To find the biaxial strain in the (100) plane at which SiSe2 (Ibam) has a maximum zone-centre phonon frequency without LO shift of 496.31 cm⁻¹ (within 0.90 cm⁻¹), I ran a series of PET-OMat-S+D3(BJ) calculations in UPET 0.3.1. No settings other than -1.5, 0, +1.5 and +3 % can be used for the runs.

At 0 %, the calculation gives 489.07 cm⁻¹.

That is too low, and a single run does not show which way to go, so the next run was at +3 %. It gave 478.39 cm⁻¹.

Linearly, the target would be reached at about -2.0 %. The nearest setting available is -1.5 %, and it yields 495.86 cm⁻¹.

This agrees with 496.31 cm⁻¹ within the tolerance, so no further runs are needed.